# Target minimum direct gap in crystals of space group Cm

Candidates: 12 crystals of space group Cm. Target minimum direct gap 3.94 eV ± 0.10 eV. One calculation per candidate, GLLB-SC, GPAW. Before the runs, all structures had been relaxed with PBE+D3(BJ). Known mean atomic mass for all candidates:

```
candidate	mean atomic mass (u)
ZrHfSe2S2	81.96
ZrHf3Se7S	100.96
W3TeS5	93.27
W2MoTeS5	83.50
Ta2BiPS4O4	66.17
Bi2Sb2Te3S3	114.05
W4TeS7	90.62
Ga4N3Cl3	42.73
WMo2Se4S2	83.97
W4Te3S5	106.54
WMoTe4	131.70
WMo2Se2S4	73.55
```

Earlier results for crystals of space group Cm show that a higher mean atomic mass mostly goes with a smaller minimum direct gap. This guides the choice of candidates here.

Run 1, WMo2Se4S2: minimum direct gap 1.66 eV. To bring the result up, Ga4N3Cl3 is calculated next, with a lower mean atomic mass of 42.73 u. It gives 3.93 eV. This crystal fits. No further candidates checked.